Screening of crystals that contain arsenic for a prescribed band gap

The band gap is calculated with HSE03 in VASP for one candidate at a time, until one of 14 crystals that contain arsenic gives 2.0 eV within 0.1 eV. Structures relaxed beforehand with PBE were used.

The mean atomic mass, already known for each candidate, is listed below.

```
candidate     structure  mean atomic mass (u)
In5As2N3          I-4m2                    77
In4AsP3           P-43m                    78
InBAs2             P3m1                    69
Al3InAs4          P-43m                    62
In2AsP            P-4m2                    84
RbAsF6              R-3                    34
InAs               Pmmn                    95
BeSnAs2             R3m                    69
Al4As3P              Cm                    45
AlGaIn2As2P2         P1                    67
Al3GaB2As5P          Cm                    48
Ga2SbAs           P-4m2                    84
Ga3AlAs4           Amm2                    67
K6BiAs           P4/mmm                    65
```

Earlier results for crystals that contain arsenic show that those with a higher mean atomic mass mostly have a smaller band gap. This is used to guide the choice of candidates. In2AsP is calculated first, giving 0.5 eV. This is too low, so a crystal with a lower mean atomic mass is taken next: InBAs2, with 69 u. It gives 0.0 eV. InBAs2 does not follow the rule of thumb, as its result moved away from the target. The mean atomic mass thus does not account for everything, and the search is continued. Since the value is too low, Al3GaB2As5P is calculated next for its lower mean atomic mass of 48 u. The result is 0.7 eV. The result is too low. RbAsF6, whose mean atomic mass is lower at 34 u, follows and gives 7.0 eV. From a straight line through the two latest results, a mean atomic mass of about 45 u is expected. Of the remaining crystals, Al4As3P (45 u) is nearest, giving 2.0 eV. With 2.0 eV, Al4As3P meets the target of 2.0 eV. In all, five runs were made.